## Films with (010) faces screened by density of states near the Fermi level

Question: which of the 15 films with (010) faces has a density of states near the Fermi level of 0.362 states/eV per atom, within 0.030 states/eV per atom? The density of states near the Fermi level is calculated with PBEsol in GPAW, one candidate at a time. The mean nearest-neighbour distance of each candidate is known from earlier calculations:

```
candidate	crystal structure	film	mean nearest-neighbour distance (Å)
WSiGe(010)	Cm	9.2 Å	2.547
TiTaAl2C4(010)	C2/m	6.2 Å	2.071
Al5Cu3Ag2(010)	C2/m	6.2 Å	2.528
Mo2Si3Ge(010)	Amm2	9.1 Å	2.543
TiTaAl6(010)	C2/m	7.6 Å	2.685
Hf4ZnSn(010)	C2/m	3.6 Å	2.811
MoSi2C3(010)	Imm2	19.2 Å	1.874
TaNbP2(010)	Pmm2	11.6 Å	2.472
MnMo(010)	Cmmm	12.7 Å	2.542
NiPdGe2(010)	Pmn2_1	16.7 Å	2.406
NbMo5(010)	Cmmm	8.9 Å	2.662
Ga(010)	Cmce	11.5 Å	2.596
PtSi(010)	Pnma	7.2 Å	2.377
ScGe(010)	Cmcm	10.0 Å	2.705
ZnAl2Ga2Pt(010)	R3m	6.3 Å	2.534
```

Among films with (010) faces, a larger mean nearest-neighbour distance has mostly gone with a higher density of states near the Fermi level in earlier results. The choice of candidate follows this trend. For Mo2Si3Ge(010), the first candidate, the density of states near the Fermi level is 0.478 states/eV per atom. Above the target, so the choice moves to a smaller mean nearest-neighbour distance. NiPdGe2(010) (2.406 Å) gives 0.413 states/eV per atom. A straight line through the last two results puts the target at a mean nearest-neighbour distance of about 2.299 Å. Nearest among those left: PtSi(010) (2.377 Å), which gives 0.374 states/eV per atom. The target is 0.362 states/eV per atom, and this crystal meets it. Total: three runs.